At which pressure does the lattice parameter c of Cu2ZnSnSe4 (I-4) come to 11.40 Å, within 0.01 Å? To answer this, PBE calculations are run in GPAW at several settings. Only the settings 0, 0.5, 1 and 2 GPa can be computed.

A first run is made at 0 GPa. It gives 11.53 Å. The current result is too high. Since pressure usually shortens the lattice parameters, the next setting is chosen on the side that corrects this, which is 1 GPa. It gives 11.46 Å. The last two results define a straight line that reaches the target at about 1.86 GPa. Since the closest setting available is 2 GPa, the next run uses it and gives 11.40 Å. This value matches 11.40 Å within the tolerance, which ends the search.

Here is the complete set of runs from this workflow, arranged by the order of execution.

```
pressure (GPa)  c (Å)
0               11.53
1               11.46
2               11.40
```